The task is to find, among 9 crystals of three elements, a crystal whose formation energy is -0.659 eV/atom. A deviation of 0.090 eV/atom is allowed. The calculations use PBEsol in the unnamed code, one crystal after another.

The table lists the mean nearest-neighbour distance for each candidate. These values come from earlier calculations.

```
candidate         structure  mean nearest-neighbour distance (Å)
LaMnO3                 R-3c                                2.051
ThLuAl6               P-6m2                                2.828
PdPtSn2               P-3m1                                2.728
ThLaZn4                Pmmm                                2.794
Y3AlN4                 P3m1                                2.115
Al4Ni3Ru              Im-3m                                2.507
Ti2TaBi              P4/mmm                                2.865
HfPbO3     cubic perovskite                                2.230
LuAgSn                P-62m                                2.869
```

What do earlier results tell us? For crystals of three elements, the formation energy is mostly higher when the mean nearest-neighbour distance is larger. We pick candidates with this in mind. First we calculate ThLuAl6. This gives -0.375 eV/atom. The value exceeds the target. Next is PdPtSn2, with a smaller mean nearest-neighbour distance, namely 2.728 Å. The calculation gives -0.584 eV/atom. This matches the target of -0.659 eV/atom, so this crystal is the answer.